Using PBEsol in VASP 6.6.1, I calculate the formation energy of one candidate at a time, looking among 11 crystals that contain magnesium for a value of -0.96 eV/atom within 0.09 eV/atom. Earlier calculations supply the following mean nearest-neighbour distances for the candidates.

```
candidate    structure  mean nearest-neighbour distance (Å)
MgPb3Se2S2          Cm                               2.7871
Mg4Te3S             Cm                               2.6212
Mg2AlTlBr8        Cmmm                               2.6247
BaMgSO            Cmcm                               2.3047
MgHfZnSnO6          R3                               2.0141
MgZnO2            Amm2                               2.1102
Mg3CdTe2Se2         Pm                               2.6313
CaMg2C3N6         C2/m                               1.4931
SrMg2Si2         P-3m1                               2.7981
MgF2              Pa-3                               2.0177
BaMg4Si3        P4/mmm                               2.7544
```

I rely on a trend from earlier results for crystals that contain magnesium: those whose mean nearest-neighbour distance is larger mostly have a formation energy that is higher. The first candidate is MgF2, and its formation energy comes out as -3.52 eV/atom. Below the target, so the next candidate should have a larger mean nearest-neighbour distance. SrMg2Si2, at 2.7981 Å, gives -0.07 eV/atom. Fitting a straight line to the last two results gives a mean nearest-neighbour distance of about 2.5968 Å. The nearest candidate left is Mg4Te3S, at 2.6212 Å, which gives -0.94 eV/atom. It matches the target of -0.96 eV/atom, and I stop after three runs.